At which pressure does the lattice parameter a of Zn5SeS4 (R3m) reach 3.7527 Å, within 0.0060 Å? Stillinger-Weber calculations in LAMMPS answer this. Only 0, 3, 6 and 12 GPa are available as settings for the runs.

At 0 GPa, the first result is 3.8706 Å. The value so far is too high. Since pressure usually shortens the lattice parameters, the next setting is 6 GPa, which gives 3.7929 Å. The linear estimate from the last two runs is about 9.1 GPa, so the next run is at 12 GPa, the closest available setting: 3.7515 Å. That meets the target 3.7527 Å within the tolerance. Search complete after three runs.